**Setting the lattice parameter c of Bi2Sb2Te3S3 (Cm) by varying the share of S replaced by Se**

The question is this. At which share of S replaced by Se does the lattice parameter c of Bi2Sb2Te3S3 (Cm) reach 18.7732 Å, within 0.0200 Å? Calculations with PET-OMAD-S+D3(BJ) in UPET will answer it. Runs are possible at 0, 16.7, 50, 83.3 and 100 %, and at no other setting.

We begin at 50 %. The result is 18.9271 Å.

The result lies too high. A single run cannot tell us the direction. A second run at 83.3 % gives 19.0669 Å.

The last two runs define a straight line. It meets the target at roughly 13 %. The closest setting available is 16.7 %, with a result of 18.7681 Å.

That value falls within the tolerance, and the search stops here.